We calculate the maximum atomic spin moment of 10 crystals that contain tellurium one by one with PBE+D3(BJ) in VASP 6.6.1 until one reaches 0.56 μB within 0.04 μB.

Earlier calculations give the volume per atom of each candidate, as the following table lists.

| candidate | structure | volume per atom (Å³) |
|---|---|---|
| Re4Te3Se5 | P3m1 | 20.938 |
| TiVTe4 | P2/m | 24.393 |
| Ce2TeO2 | I4/mmm | 20.286 |
| Ti2VTe3Se3 | P3m1 | 22.617 |
| VInTe4 | P2/m | 27.110 |
| V2TeS3 | P3m1 | 18.123 |
| Ce2TeI2 | R-3m | 35.609 |
| NbMoTeSe3 | P3m1 | 21.501 |
| Re2TeSe2S | P-3m1 | 19.813 |
| Zr2VTe3Se3 | P3m1 | 24.683 |

Earlier results for crystals that contain tellurium show that those with a larger volume per atom mostly have a larger maximum atomic spin moment. This guides the choice of candidates.

The search starts at NbMoTeSe3, whose maximum atomic spin moment is 0.26 μB.

This is too low, so we turn to a crystal with a larger volume per atom: TiVTe4, with 24.393 Å³, which gives 1.25 μB.

From a linear estimate through the last two results, the target lies at a volume per atom of about 22.377 Å³. The closest remaining crystal, Ti2VTe3Se3 (22.617 Å³), gives 1.05 μB.

After three runs, the search ends without a match. The results so far and the rule that guides the search place the wanted crystal at a volume per atom between 21.501 Å³ and 22.617 Å³, yet none of the untried candidates falls in this range. The closest result is that of NbMoTeSe3, at 0.26 μB.